# Searching crystals of space group R3m for a target mean nearest-neighbour distance

Among 13 crystals of space group R3m, we look for a mean nearest-neighbour distance of 2.3609 Å within 0.0300 Å. Candidates are run one after another with PET-OMat-S in UPET 0.3.1. Each candidate's mean atomic mass is known beforehand and given below.

| candidate | mean atomic mass (u) |
|---|---|
| Al2In5Sb2As5 | 89 |
| Si3Ge2Sn2C3 | 50 |
| Mg2ZnCdO4 | 36 |
| MgScGaO4 | 29 |
| Sc2Ni2SnS | 60 |
| Y2MgP2Br2 | 61 |
| Ge4PbC5 | 56 |
| GaIn4As4P | 86 |
| Zn4CdS5 | 53 |
| HfVWC2 | 87 |
| Al2In3As4N | 71 |
| Ge4SnTe4S | 95 |
| Ga4Sb2PN | 71 |

The choice is guided by earlier results for crystals of space group R3m: where the mean atomic mass is higher, the mean nearest-neighbour distance is mostly larger as well. The first candidate is Si3Ge2Sn2C3, with a mean nearest-neighbour distance of 2.1087 Å. Since the result falls short, the next pick has a higher mean atomic mass: Ga4Sb2PN at 71 u, yielding 2.3483 Å. This crystal is the one sought, so the search ends after two runs.